Goal: a density of 5.108 g/cm³, within 0.300 g/cm³, among 13 crystals that contain titanium. Candidates are calculated singly with SevenNet-0 in SevenNet. Known values of the mean atomic mass for the candidates are listed here.

```
candidate         structure  mean atomic mass (u)
Ca2TiPbO6            P4/mmm                  43.1
TiW3C2             P6_3/mmc                 103.9
TiTaCo2Rh2Ru2          Pmmm                  94.3
TiNiGe         half-Heusler                  59.7
TiNbInC              P6_3mc                  66.9
Ba3ZrTi2O9             Pmm2                  49.5
HfTi2C3               P-3m1                  51.7
TiCo3            Cu3Au type                  56.2
Ti4Co7Ge6             Im-3m                  61.2
TiGaInAs3              P3m1                  76.2
HfTiSn2O6              Pmm2                  56.0
HfTi2N2O               I4mm                  53.0
TiSiN2O                  Cm                  24.0
```

Earlier results hold a useful trend for crystals that contain titanium. Their densities mostly rise with their mean atomic masses, so a higher mean atomic mass points to a higher density, and this guides the choice.

First comes Ba3ZrTi2O9, whose density is 5.783 g/cm³. The result is too high. With a lower mean atomic mass of 43.1 u, Ca2TiPbO6 is next and gives 5.297 g/cm³. This is the crystal sought. It was found after two runs.